Which strain along [0001] under uniaxial stress gives Cd5TeS4 (R3m) the wanted mean nearest-neighbour distance

Using VASP with PBEsol, we vary the strain along [0001] under uniaxial stress for Cd5TeS4 (R3m) until its mean nearest-neighbour distance comes to 2.5482 Å, within 0.0008 Å. Only the settings -1.5, -0.75, 0, +0.75 and +1.5 % can be computed, and the search is restricted to them.

We start at +1.5 % and obtain 2.5571 Å. The current result is too high, and stretching a crystal usually moves its atoms apart. The search accordingly continues with +0.75 % and obtains 2.5528 Å. From the last two runs, a linear estimate gives -0.05 %. At 0 %, the closest available setting, the result is 2.5488 Å. This is within the tolerance, so the search stops here.